## Search over pressure for a target lattice parameter a in GaAs (wurtzite)

The target is a lattice parameter a of 3.89 Å for GaAs (wurtzite), with a tolerance of 0.01 Å. We vary the pressure and compute each setting with PET-OMAD-S in UPET. We restrict the calculations to the settings 0, 1.5, 3, 4.5 and 6 GPa, since the setup admits no others.

We start at 0 GPa and obtain 3.99 Å.

The current value is too high. Since pressure usually shortens the lattice parameters, the search moves to 1.5 GPa, which gives 3.96 Å.

The last two runs define a line that meets the target at roughly 5.0 GPa. We take the nearest setting, 4.5 GPa, and get 3.91 Å.

A straight line through the two latest runs points to about 5.7 GPa. The closest available setting, 6 GPa, returns 3.89 Å.

This lies within the tolerance, and the search ends after four runs.